The search concerns 9 crystals of two elements, and the goal is a maximum zone-centre phonon frequency without LO shift of 149 cm⁻¹, within 30 cm⁻¹. With PBE in Quantum ESPRESSO, the candidates are calculated one at a time.

Each candidate has a mean nearest-neighbour distance known from earlier calculations. These values appear in the following table.

```
candidate,mean nearest-neighbour distance (Å)
LaIn3 (Cu3Au type),3.392
CsCl (CsCl type),3.637
WN2 (Fd-3m),1.852
HfPd2 (I4/mmm),2.806
Ge3N4 (P6_3/m),1.853
BP (wurtzite),1.964
TiO2 (P6_222),1.820
InPd (CsCl type),2.858
MgPd (CsCl type),2.756
```

In the search that follows, one guide is the trend seen earlier for crystals of two elements: where the mean nearest-neighbour distance is larger, the maximum zone-centre phonon frequency without LO shift is mostly lower.

1. The search starts with BP. Its maximum zone-centre phonon frequency without LO shift is 797 cm⁻¹.
2. This is too high, so a crystal with a larger mean nearest-neighbour distance comes next: HfPd2, with 2.806 Å. It gives 186 cm⁻¹.
3. Fitting a straight line to the last two results gives about 2.857 Å as the mean nearest-neighbour distance for the target. With 2.858 Å, InPd is the nearest candidate left, and it comes out at 133 cm⁻¹.

This crystal is the one sought, and the search ends after three runs.